The task is to find the biaxial strain in the (0001) plane at which the mean nearest-neighbour distance of KLiNb2O6 (R3m) reaches 1.9276 Å, within 0.0007 Å. Calculations with r2SCAN in the unnamed plane-wave code answer this. Calculations are available only at -1.6, -0.8, 0, +0.8 and +1.6 %.

The starting point is 0 %. There the value is 1.9255 Å. A result that is too low calls for a change of setting. The change is chosen because stretching a crystal usually moves its atoms apart. +1.6 % is taken next. It yields 1.9328 Å. A linear estimate gives about +0.46 %. The run is made at +0.8 %, as close as the settings allow. The result is 1.9290 Å. The search ends without a match. The results for the adjacent settings 0 % and +0.8 % bracket the target of 1.9276 Å. Both miss the tolerance. The nearer result is 1.9290 Å, from +0.8 %. A straight line between them crosses the target at about +0.48 %.